The transverse strain of AuSn (NiAs type) should come to 0.135 %, within 0.030 %. Calculations in CP2K 2026.2 with rev-vdW-DF2 show at which strain along [0001] under uniaxial stress this happens. Runs are possible only at -1, -0.5, +0.5 and +1 %.

Starting at -1 %, the calculation returns 0.313 %. Because a crystal that is stretched in one direction usually shrinks across it, a value that is too high calls for a step toward -0.5 %. That run yields 0.154 %. With this result inside the tolerance, the search ends. It takes two runs in all.